Among 9 crystals of space group Amm2, the goal is a minimum direct gap of 2.6 eV, within 0.1 eV. Candidates are calculated individually with TPSS using VASP.

From earlier calculations, the formation energy of each candidate is already known:

```
candidate   formation energy (eV/atom)
BaCaTi2O6                        −3.19
BaCaZr2O6                        −3.31
BaCaHf2O6                        −3.40
ScTaPb2O6                        −2.42
Ba3ZrTi2O9                       −3.26
ScNbPb2O6                        −2.31
Ba3HfTi2O9                       −3.29
BaCaSn2O6                        −2.24
Ba3Ti2SnO9                       −2.90
```

For crystals of space group Amm2, earlier results show that those with a higher formation energy mostly have a smaller minimum direct gap. That helps decide which candidate to try next. I started with BaCaSn2O6, whose minimum direct gap comes out as 1.9 eV. That is too low, so the next candidate should have a lower formation energy: Ba3Ti2SnO9, with −2.90 eV/atom. It gives 2.8 eV. That is too high, so the next candidate should have a higher formation energy: ScTaPb2O6, with −2.42 eV/atom. It gives 2.8 eV. Too high, so the next choice is ScNbPb2O6, whose formation energy is higher at −2.31 eV/atom. The result is 2.5 eV. This crystal matches the target within tolerance, which ends the search.